This search asks which strain along [100] under uniaxial stress gives Si2GeC5 (Cm) a density of 4.099 g/cm³, to within 0.006 g/cm³. Each step is a PBE calculation in VASP. Only the settings -2, -1, 0, +1 and +2 % are available for calculation.

The search opens at −2 % with a result of 4.133 g/cm³. The value so far is too high. Since stretching a crystal usually lowers its density, the next run moves to 0 %, which gives 4.069 g/cm³.

A linear estimate from the last two results points to about −0.9 %. We run the closest setting, −1 %, and get 4.101 g/cm³. This result lies close enough to the target of 4.099 g/cm³, and the search ends after three runs.